Among 8 crystals that contain zinc, one with a formation energy of -2.528 eV/atom is sought, within 0.100 eV/atom. The candidates are calculated one by one with PBEsol in Quantum ESPRESSO 7.5.

The table below lists the mean nearest-neighbour distance of each candidate. These values come from earlier calculations.

```
candidate  structure  mean nearest-neighbour distance (Å)
Zn6Te5Se       P-3m1                                 2.77
Hf2ZnHgO6        R32                                 2.03
Zn6BeHgS8       P3m1                                 2.29
BaZnF4        Cmc2_1                                 2.11
ZnCdHgS3        P3m1                                 2.42
Mn3Zn12Fe      Im-3m                                 2.62
MgZnAl4O8      F-43m                                 1.92
HgZnTe2        P-4m2                                 2.69
```

Candidates are chosen with one trend in mind. In earlier results for crystals that contain zinc, those with a larger mean nearest-neighbour distance mostly show a higher formation energy.

Candidate one is ZnCdHgS3. Its calculated formation energy is -0.513 eV/atom.

This is too high. So a crystal with a smaller mean nearest-neighbour distance is next: MgZnAl4O8, with 1.92 Å. It gives -2.880 eV/atom.

A linear estimate from the last two results points to a mean nearest-neighbour distance near 1.99 Å. The closest remaining candidate is Hf2ZnHgO6 (2.03 Å). Its result is -2.467 eV/atom.

The value for Hf2ZnHgO6, -2.467 eV/atom, is within the tolerance. The search is complete.